For 13 crystals that contain gallium, the transverse speed of sound is calculated with PET-OMat-S in UPET, candidate by candidate, until one reaches 2.852 km/s within 0.200 km/s.

For each candidate, the volume per atom is already known from earlier calculations:

| candidate | structure | volume per atom (Å³) |
|---|---|---|
| NaGaS2 | I-42d | 23.7 |
| AlGaIn10N12 | I-42m | 15.2 |
| AlGaInAs3 | Cc | 25.5 |
| LaAlGaAu3 | P2/m | 20.3 |
| TiGa2InSb4 | Pmm2 | 32.2 |
| GaBN2 | R3m | 8.8 |
| Sc2GaN3 | P-3m1 | 11.0 |
| ScAlGaN3 | I4mm | 10.0 |
| AlGaIn2N4 | P-42m | 13.5 |
| Sc2AlGaN4 | P-1 | 10.4 |
| GaCd3C | Pm-3m | 20.4 |
| Al5Ga2InAs6P2 | Pm | 23.5 |
| Al2Ga2AsP3 | Fmm2 | 21.5 |

In crystals that contain gallium, the transverse speed of sound is mostly lower when the volume per atom is larger, as earlier results show. The search uses this trend to pick candidates.

Calculation of Sc2GaN3 comes first and gives 4.198 km/s. Since the value is above the target, a crystal with a larger volume per atom is chosen next. This is LaAlGaAu3, at 20.3 Å³, and it gives 1.775 km/s. Drawing a straight line through the last two results places the target near a volume per atom of 16.2 Å³. Next is AlGaIn10N12 (15.2 Å³), which gives 3.075 km/s. The search ends without a match. Based on the results so far and the rule that guided the search, the wanted crystal should have a volume per atom between 15.2 Å³ and 20.3 Å³, but none of the untried candidates falls in this range. The closest result came from AlGaIn10N12, with 3.075 km/s.